The aim is to find, among 12 crystals that contain gallium, a crystal with a band gap of 2.42 eV, to within 0.10 eV. Each candidate is calculated in turn with r2SCAN in the unnamed code. The table shows the mean atomic mass, which is known for all candidates.

| candidate | structure | mean atomic mass (u) |
|---|---|---|
| GaInAsP | Cm | 73 |
| NaGaS2 | I-42d | 39 |
| GaInN2 | P-3m1 | 53 |
| AlGa2Sb2As | Imm2 | 81 |
| CaZn3Ga | I4mm | 61 |
| NbGaO4 | P2/c | 38 |
| AlGa2P3 | Imm2 | 43 |
| Ga4P3N | Pm-3m | 48 |
| AlGa2BiO6 | Cm | 47 |
| AlGaSbP | R3m | 62 |
| Y2Ga8Cu | P4/mmm | 73 |
| Al2Ga2SbP3 | Amm2 | 51 |

Guide for the choice: in earlier results for crystals that contain gallium, crystals with a higher mean atomic mass have mostly had a smaller band gap. Starting with AlGa2Sb2As, I obtain 0.99 eV. Below the target, so the next candidate should have a lower mean atomic mass. AlGaSbP, at 62 u, gives 0.00 eV. AlGaSbP moved the result further from the target, so the mean atomic mass alone is not a reliable guide. Since the value falls short, I move to a lower mean atomic mass and choose NbGaO4 (38 u). The result is 3.59 eV. From a straight line through the two latest results, the target lies near a mean atomic mass of 46 u. AlGa2BiO6, with 47 u, is closest and gives 2.49 eV. The result is close enough to 2.42 eV. I take this crystal as the answer.